## Value of the thickness of a film with (111) faces for a chosen density of states near the Fermi level in PdPt3 (Cu3Au type)

For PdPt3 (Cu3Au type), the thickness of a film with (111) faces is sought at which the density of states near the Fermi level comes to 2.175 states/eV per atom within 0.004 states/eV per atom. The runs use PBE in Quantum ESPRESSO 7.5. Calculations are available only at the following settings: 4.6, 6.9, 9.1 and 11.4 Å.

The search begins at 11.4 Å, with a result of 2.001 states/eV per atom. Because the first setting lay at the limit of the range and the value came out too low, only one side is left to search. The run at 9.1 Å gives 2.009 states/eV per atom. The change was in the right direction but too small. Going on to 6.9 Å gives 2.176 states/eV per atom. The value falls inside the tolerance around the target, 2.175 states/eV per atom, and the search ends.